**Adjustment of pressure to obtain a prescribed lattice parameter c for Ti (P6/mmm)**

The pressure at which the lattice parameter c of Ti (P6/mmm) equals 2.75 Å within 0.01 Å is sought. Calculations are carried out with PET-OMAD-S in UPET. No setting other than 0, 3, 6 and 12 GPa can be used in a run.

Starting at 0 GPa, the first result is 2.79 Å. Because pressure usually shortens the lattice parameters and the current value is too high, 3 GPa is chosen for the next run. It yields 2.77 Å. A straight line through the last two runs reaches the target at about 6.0 GPa. The nearest available setting, 6 GPa, is used next and gives 2.75 Å. This is within the tolerance around the target of 2.75 Å, and the search is ended after three runs.